**Finding a wanted band gap among crystals that contain nitrogen**

Calculations with PBE+D3 in CP2K 2026.2 are run on 13 crystals that contain nitrogen, one after the other, until one has a band gap of 1.530 eV within 0.100 eV. The table below lists the volume per atom of each candidate from earlier calculations.

```
candidate   structure  volume per atom (Å³)
Ga4In2As5N         Cm                 22.89
ZnSiN2           P3m1                 10.63
Ga2AsN           P3m1                 17.13
MgGa2N2          R-3m                 11.87
MgSiN2          I-42d                 10.74
AlGaIn2N4         I-4                 13.32
LiNO3            R-3c                  9.78
InAlN2            R3m                 13.17
Al2B2AsN3        Pmm2                 13.98
B3PN2            Imm2                  7.72
Al3As2N          Imm2                 17.98
Al3InN4         Pm-3m                  9.76
Ga4In2AsN5         Cm                 14.79
```

Earlier results for crystals that contain nitrogen show that those with a larger volume per atom mostly have a smaller band gap. This guides the choice. The search begins with LiNO3. The calculated band gap is 3.015 eV. Too high. Next is Al2B2AsN3, whose volume per atom is larger at 13.98 Å³. The result is 1.057 eV. Drawing a straight line through the last two results gives a volume per atom near 12.97 Å³. Next is InAlN2, with 13.17 Å³. It gives 0.531 eV. The result for InAlN2 moved away from the target, against the rule of thumb. The volume per atom is not all that counts. The search continues. To bring the value up, a crystal with a smaller volume per atom is chosen. This is MgSiN2 (10.74 Å³), which gives 3.653 eV. From a straight line through the last two points, the target lies near a volume per atom of 12.39 Å³. We take MgGa2N2, at 11.87 Å³, and get 1.494 eV. This crystal is the one that was looked for.